Which strain along [111] under uniaxial stress gives ZnTe (zinc blende) a phonon-limited hole mobility at 300 K along the stress of 113.7 cm²/(V s), within 3.0 cm²/(V s)? Runs with PBEsol in Quantum ESPRESSO 7.5 settle it. Mobilities combine HSE06 bands (VASP) with GGA electron–phonon couplings (Quantum ESPRESSO). No setting other than 0, +1, +2 and +3 % can be run.

The first run, at 0 %, gives 167.2 cm²/(V s). Since the first run, at an extreme setting, came out too high, the search can only move in one direction. +1 % is next and yields 112.9 cm²/(V s).

The result is close enough to 113.7 cm²/(V s), and the search ends here. For exactly 113.7 cm²/(V s), interpolation between the runs suggests about +0.99 %.